Searching crystals of space group R3m for a given band gap

Which of 11 crystals of space group R3m has a band gap of 1.06 eV? A deviation of up to 0.20 eV is accepted. The band gap is computed with HSE06 in VASP 6.6.1, for one crystal after another. The structures used here come from a prior relaxation with PBEsol. The table below gives the known mean atomic mass of each candidate.

```
candidate	mean atomic mass (u)
InCdSbS	95.26
Ga4AsP3	55.84
GdYPt2Bi2	175.71
MgPb4TeSe4	129.66
CdGeP2	61.75
TiSi3O8	21.68
InAuAsCl	105.54
BaSrHf2O6	67.79
HfSi3O8	32.56
ZrSi3O8	25.29
MgSO	24.12
```

Earlier results for crystals of space group R3m show that those with a higher mean atomic mass mostly have a smaller band gap. This guides the choice of candidates.

The search starts with HfSi3O8. The result is 6.08 eV.

The target is lower than this result. The next choice is MgPb4TeSe4, whose mean atomic mass is higher, at 129.66 u. It gives 0.73 eV.

The last two results define a straight line in mean atomic mass. This line meets the target near 123.67 u. InAuAsCl is nearest to that, at 105.54 u, and gives 0.92 eV.

Its result matches the target of 1.06 eV within the tolerance. This crystal is the one sought.